For GeBi2Te2S2 (I-4m2) I look for the pressure at which the density comes to 7.355 g/cm³, within 0.050 g/cm³, using PBEsol calculations in VASP. The runs I have available cover 0, 2, 4, 6 and 8 GPa and nothing in between.

Starting at 0 GPa, I find 7.063 g/cm³. The current result is too low. I use the fact that pressure raises the density, so 4 GPa is the natural next step. It gives 7.565 g/cm³.

From a straight line through the two latest points I estimate about 2.3 GPa. So I run at 2 GPa, the nearest setting available, and find 7.327 g/cm³. That is within the tolerance, so I stop here.